This search looks for the strain along [001] under uniaxial stress that gives InBN2 (P-4m2) a band gap of 0.71 eV, within 0.02 eV. Each run is a calculation with PBEsol in VASP. The calculations could be run only at -1.5, 0, +1.5 and +3 %.

The first run, at +3 %, gives 0.54 eV. The first run sat at one end of the range of settings, and its result came out too low. That leaves settings on one side only. The next run, at 0 %, gives 0.77 eV.

The target is caught between 0 % and +3 %. So we run at +1.5 %, inside that range. It yields 0.66 eV. Here the search comes up empty. The target of 0.71 eV falls between the results of the neighbouring settings 0 % and +1.5 %. Neither one is close enough. +1.5 % comes nearest, with 0.66 eV. Interpolating in a straight line suggests the target would be reached at about +0.8 %.

The runs are gathered in the table that follows. Their order matches the order in which they were made.

| strain (%) | band gap (eV) |
|---|---|
| 3 | 0.54 |
| 0 | 0.77 |
| 1.5 | 0.66 |